We want a crystal with a volume per atom of 10.4 Å³, give or take 0.7 Å³, from a set of 11 crystals that contain aluminium. Each candidate gets its own PBE+U calculation in VASP. The mean atomic mass of each candidate is known in advance and listed here.

```
candidate	structure	mean atomic mass (u)
Mn2AlGaO5	P6_3/mmc	31.84
Eu2AlSi	C2/c	89.75
Eu5Al3Ga2Sn	P-6m2	99.90
NaVAlO4	Imma	23.56
V2Al2Fe2O9	P2	27.44
Sr3MnAlO6	C2/c	40.07
EuMn4Al8	I4/mmm	45.20
Al2Co2O5	P6_3/mmc	27.98
Cs2Cr2Al2O7	Imm2	41.21
Ba3Gd2Al5Sn	P-6m2	89.10
GdBe6AlAu3	R-3c	75.38
```

For crystals that contain aluminium, the mean atomic mass and the volume per atom have mostly risen together in earlier results. So we pick candidates with that in mind. We start with Sr3MnAlO6 and get 13.9 Å³. The last result sits above the target. Next comes V2Al2Fe2O9, with its lower mean atomic mass of 27.44 u, and it gives 12.9 Å³. That is above the target. A crystal with a lower mean atomic mass should help, so NaVAlO4 (23.56 u) is next, giving 11.0 Å³. That matches 10.4 Å³ within the tolerance, so this is our crystal.